**Determination of the biaxial strain in the (001) plane at which Mo2Se3S (Pmn2_1) attains a prescribed effective hole mass**

At which biaxial strain in the (001) plane does the effective hole mass of Mo2Se3S (Pmn2_1) come to 1.019 mₑ, within 0.010 mₑ? Calculations with rev-vdW-DF2, carried out in Quantum ESPRESSO 7.5, are used to answer this. The settings for which runs can be made are limited to -2.4, -1.6, -0.8 and 0 %. Values between or beyond these cannot be calculated.

The first run, at 0 %, gives 0.953 mₑ. The first run, at the extreme setting, gave a value that was too low, which leaves only one direction open. The run at -1.6 % comes next and yields 1.094 mₑ. A straight line through the last two runs reaches the target at about -0.75 %. The nearest available setting is -0.8 %, which gives 1.018 mₑ. This lies within the tolerance of the target value, and no further runs are needed.